At which biaxial strain in the (0001) plane does the effective hole mass of Si3N4 (P31c) reach 1.634 mₑ, within 0.010 mₑ? Calculations with PBE in CP2K 2026.2 answer this. Before these calculations, each structure was relaxed with PBEsol. Calculations are available only at -3, -2, -1 and 0 %.

At 0 %, the first result is 1.431 mₑ. With the first run at an extreme setting giving too low a value, the search can continue on one side only. It continues with −1 %, which gives 1.496 mₑ. A linear estimate from the last two runs puts the target near −3.1 %. The closest setting available is −3 %, which gives 1.634 mₑ. The target 1.634 mₑ is met within the tolerance, which ends the search after three runs.